### Matching a wanted band gap within a set of crystals that contain sodium

This search looks among 12 crystals that contain sodium for one with a band gap of 2.989 eV, within 0.100 eV. Candidates are calculated one by one with r2SCAN in GPAW.

The mean nearest-neighbour distance of every candidate is known from earlier calculations. We list them below.

| candidate | structure | mean nearest-neighbour distance (Å) |
|---|---|---|
| Na2SrSnS4 | I-42m | 2.57 |
| NaGaTe2 | I-42d | 2.74 |
| NaTaP2 | R-3m | 2.63 |
| NaBi2 | cubic Laves | 3.51 |
| CsNa2As | Heusler | 3.34 |
| Na3CaLuSe4 | P-43m | 2.78 |
| NaPb | R-3m | 3.36 |
| Na2TeBr6 | Fm-3m | 2.93 |
| NaAgCl2 | P4/mmm | 2.78 |
| NaYAsBr | P4/mmm | 2.88 |
| Na3Bi | Fm-3m | 3.29 |
| K3NaH4 | Pm-3m | 2.73 |

Among crystals that contain sodium, a larger mean nearest-neighbour distance mostly goes with a smaller band gap. This follows from earlier results and guides the search.

1. First, K3NaH4 is calculated. The result is 2.681 eV.
2. Since the value is too low, we move to a smaller mean nearest-neighbour distance. The candidate is NaTaP2 (2.63 Å), which gives 0.000 eV.
3. The result for NaTaP2 moved away from the target, against the rule of thumb. So the mean nearest-neighbour distance is not all that counts. The search goes on. Since the value is too low, we move to a smaller mean nearest-neighbour distance. The candidate is Na2SrSnS4 (2.57 Å), which gives 2.948 eV.

The value fits the target within the tolerance. The search ends after three runs.